**Search among crystals that contain carbon for a specified effective electron mass**

Using VASP with HSE06+D3, the effective electron mass is calculated for candidates from 13 crystals that contain carbon, one at a time, until one reaches 2.8 mₑ within 0.2 mₑ.

The minimum direct gap of each candidate is known from earlier calculations and is listed below.

| candidate | structure | minimum direct gap (eV) |
|---|---|---|
| CO2 | P4_2/mnm | 8.740 |
| H5SeC9ClO | P-1 | 1.921 |
| SeCO | R3m | 5.476 |
| HC4NCl | P-1 | 2.388 |
| CO2 | Cmce | 8.759 |
| PH2SeC8F3 | P-1 | 2.273 |
| H4C8N | P-1 | 2.262 |
| H4SeC7 | Pbca | 3.433 |
| CO2 | Pnma | 8.440 |
| H3CF | P2_1/c | 9.046 |
| AgCN | P6mm | 4.227 |
| SnH9C3Cl | P2_1/m | 6.058 |
| H4CSN2 | P-42_1m | 5.190 |

Among crystals that contain carbon, a larger minimum direct gap has mostly gone with a smaller effective electron mass in earlier results. This trend is used to choose which candidate to try.

H4CSN2 is taken first, and its effective electron mass is 1.7 mₑ. Since the result is below the target, H4SeC7 is chosen next for its smaller minimum direct gap of 3.433 eV. Its result is 2.7 mₑ. The result is within tolerance of the target, which identifies this as the crystal sought.